At what share of Ga replaced by Al does the mean nearest-neighbour distance of Ga2CO (R3m) come to 1.9210 Å, within 0.0005 Å? This is settled by calculations with PBE+D3(BJ) in VASP. Calculations are available only at 0, 25, 50, 75 and 100 %.

At 25 %, the first run yields 1.9271 Å. This is too high, and a single run does not show which way to go, so a second run is made at 50 %. It gives 1.9220 Å.

The target lies further on, and the run at 100 % yields 1.9128 Å. The results at 50 % and 100 % bracket the target. A run at 75 %, between the two, gives 1.9207 Å. This is close enough to the target, and four runs suffice.